The question considered here is which biaxial strain in its plane gives HfSn3Se8 (single layer) a work function of 5.864 eV, to within 0.010 eV. It is answered with PBEsol calculations carried out in VASP. The set of settings at which calculations were possible is limited to -2, -1, 0 and +1 %.

Calculated at 0 %, the value is 5.800 eV. This value is too low. Since a single run does not indicate in which direction to proceed, a second calculation is made at -1 %, which yields 5.711 eV.

On a linear estimate from the last two points, the target should be reached at roughly +0.7 %. At +1 %, the nearest setting available, the calculation gives 5.869 eV. Since this agrees with the target of 5.864 eV to within the tolerance, the search concludes after three runs.